# Search over biaxial strain in the (0001) plane for a set minimum direct gap of Al5GaN6 (P31m)

At what biaxial strain in the (0001) plane does the minimum direct gap of Al5GaN6 (P31m) reach 4.8 eV, within 0.1 eV? To be settled by HSE06@PBE calculations in GPAW. All crystal structures had first been relaxed with PBEsol. Only -0.8, 0, +0.8 and +1.6 % can be run, and nothing else is available.

Run 1, at 0 %, gives 5.1 eV.

Result above target, direction not yet known. A further run at +1.6 % gives 4.8 eV. That meets the target of 4.8 eV within tolerance. No further runs needed.